### Picking out one of the crystals of space group I4mm by its transverse speed of sound

This search asks which of 13 crystals of space group I4mm reaches a transverse speed of sound of 3.8 km/s, within 0.1 km/s. We use PBE in VASP and calculate one candidate at a time.

For each candidate, the mean nearest-neighbour distance is known from previous calculations. These values are collected here.

```
candidate   mean nearest-neighbour distance (Å)
AlWBi                                      2.80
SrTi2PbO6                                  2.03
Sr4H4BrCl3                                 2.71
ScAlGaN3                                   2.04
CoNiCu                                     2.46
BaLaGaO4                                   2.18
SrZnSi3                                    2.67
Ta2W2Mo                                    2.77
YSc2In2N5                                  2.28
La4BiSb                                    3.35
Ba3SrCl4F4                                 2.79
HfTaNbC3                                   2.24
CeNi2SiGe                                  2.49
```

Our choice was guided by earlier results for crystals of space group I4mm, which show that those with a larger mean nearest-neighbour distance mostly have a lower transverse speed of sound.

The calculation for SrZnSi3, the first candidate, gives 2.8 km/s. Since we are below the target, we look for a smaller mean nearest-neighbour distance. For YSc2In2N5 it is 2.28 Å, and the result is 4.1 km/s. The last two results define a straight line, which meets the target at a mean nearest-neighbour distance of about 2.37 Å. Of the remaining candidates, CoNiCu with 2.46 Å is nearest to this, and it gives 3.0 km/s. After three runs, the search ends without a match. The results so far and the rule that guided the search indicate that the crystal we want should have a mean nearest-neighbour distance between 2.28 Å and 2.46 Å. None of the candidates left untried falls in that range, however. The closest result came from YSc2In2N5, at 4.1 km/s.